The aim is to find the strain along [11-20] under uniaxial stress at which the transverse strain of Te (P3_221) reaches 0.21 %, to within 0.04 %. This is determined from calculations with PBEsol in GPAW 26.7.0. Runs can be carried out at -1.6, -0.8, +0.8 and +1.6 %, and nowhere in between.

Starting at +0.8 %, the result is −0.22 %.

At this stage the result is too low. It is known that a crystal that is stretched in one direction usually shrinks across it, so the search moved to −0.8 %, which gave 0.21 %.

The result is within the tolerance, and no further runs are needed.